The question here is at which share of As replaced by Sb the mean nearest-neighbour distance of KMgAs (P4/nmm) reaches 2.9658 Å, within 0.0060 Å. We answer it with LDA calculations in SIESTA. Only the following settings are available for runs: 0, 25, 50, 75 and 100 %.

At 25 %, the first calculation comes out at 2.9492 Å. This is too low. To find out which way the value moves, we make a second run at 75 % and get 3.0171 Å. We now know the target falls between 25 % and 75 %. At 50 %, between the two, we get 2.9806 Å. This search finishes without a setting inside the tolerance. The target of 2.9658 Å sits between the results of the neighbouring settings 25 % and 50 %. The better of the two is 50 %, giving 2.9806 Å, and a straight line between them meets the target at roughly 38 %.

The table below lists every run described above, in the order they were carried out.

| share replaced (%) | mean nearest-neighbour distance (Å) |
|---|---|
| 25 | 2.9492 |
| 75 | 3.0171 |
| 50 | 2.9806 |